## Screening crystals of space group P3m1 that contain tellurium for a target density

Goal: a density of 5.816 g/cm³, within 0.100 g/cm³, among 10 crystals of space group P3m1 that contain tellurium. Method rVV10, program unnamed, one crystal per run.

Mean atomic mass is available for every candidate:

```
candidate     mean atomic mass (u)
ZrWTe3S                     114.99
TaMoTe2S2                    99.37
ReW3Te4Se4                  130.33
SnTeS                        92.79
ScGa3GeTe7                  101.66
TiTeS                        69.18
Bi5SbTe3Se3                 148.86
Re3WTe3Se5                  126.68
GaGe2SbTe4Se                102.90
W3Te2Se4                    124.73
```

Earlier results for crystals of space group P3m1 that contain tellurium show that a higher mean atomic mass mostly goes with a higher density. This guides the choice of candidates here. First candidate: TiTeS. Density: 4.807 g/cm³. Below target, so higher mean atomic mass next: SnTeS, mean atomic mass 92.79 u, gives 5.502 g/cm³. A line through the last two points gives mean atomic mass near 103.46 u. GaGe2SbTe4Se, at 102.90 u, is nearest. Result 5.915 g/cm³. Accepted as the crystal looked for. Total: three runs.